## HgTe (zinc blende): mean nearest-neighbour distance as a function of share of Te replaced by S

For HgTe (zinc blende), the share of Te replaced by S was sought at which the mean nearest-neighbour distance equalled 2.65 Å to within 0.01 Å. The mean nearest-neighbour distance was calculated with PBEsol using Quantum ESPRESSO. The calculations were restricted to 0, 25, 50, 75 and 100 %, and no other settings were available.

A first calculation was carried out at 100 % and gave 2.55 Å.

Because the opening run sat at an extreme of the range and its result fell short of the target, the search continued from the one side left open. Setting 50 % was tried next and yielded 2.64 Å.

As this was within the tolerance, the search stopped at that point.